### Strain along [010] under uniaxial stress required for a chosen mean nearest-neighbour distance in CaMnTe2 (C2/m)

At what strain along [010] under uniaxial stress does the mean nearest-neighbour distance of CaMnTe2 (C2/m) reach 3.007 Å, within 0.001 Å? We answer this with SevenNet-l3i5 calculations in SevenNet. The settings open to us are limited to -2.25, -1.5, -0.75 and 0 %.

A first calculation at 0 % yields 3.026 Å. The value so far is too high. Since stretching a crystal usually moves its atoms apart, the next run uses -1.5 %, which gives 3.007 Å. That falls within the tolerance, which ends the search after two runs.